Using PBE in the unnamed code, we calculate the defect formation energy of one candidate after another from 13 zirconium vacancies until one comes within 0.5 eV of 15.7 eV. The table below lists the outward shift of the neighbours of each candidate, taken from earlier calculations.

| candidate | crystal structure | defect | mean outward shift of neighbours (Å) |
|---|---|---|---|
| ZrTi2C3 | P-3m1 | Zr vacancy, cell of 23 atoms | 0.07 |
| ZrHf3O8 | P-42m | Zr vacancy, cell of 47 atoms | 0.30 |
| ZrHfNbN3 | Imm2 | Zr vacancy, cell of 29 atoms | 0.06 |
| Zr8CN7 | C2/m | Zr vacancy (site 2 of 4), cell of 31 atoms | 0.10 |
| ZrHfSi2O8 | I-4 | Zr vacancy, cell of 59 atoms | 0.21 |
| Zr3Hf3N8 | Imm2 | Zr vacancy (6-fold site), cell of 27 atoms | 0.21 |
| Ba2ZrTiO6 | Fm-3m | Zr vacancy, cell of 39 atoms | 0.12 |
| ZrSi2 | Fddd | Zr vacancy, cell of 35 atoms | −0.02 |
| Zr2Hf3N5 | R-3m | Zr vacancy, cell of 29 atoms | 0.07 |
| Zr3Hf3N4O6 | Cm | Zr vacancy (site 3 of 3), cell of 31 atoms | 0.14 |
| Ba3Zr2O7 | I4/mmm | Zr vacancy, cell of 23 atoms | 0.12 |
| ZrHf | WC type | Zr vacancy, cell of 35 atoms | −0.02 |
| Zr3N4 | Fd-3m | Zr vacancy (6-fold site), cell of 27 atoms | 0.23 |

Within zirconium vacancies, earlier calculations suggest that a larger outward shift of the neighbours usually comes with a higher defect formation energy. That tendency guides which candidate is tried next.

We start with the Zr vacancy in ZrTi2C3. Its defect formation energy is 8.5 eV.

Since the value falls short of the target, the next candidate should have a larger outward shift of the neighbours. This is the Zr vacancy in ZrHfSi2O8, at 0.21 Å, which yields 16.1 eV.

That matches the target, 15.7 eV, and the search ends here.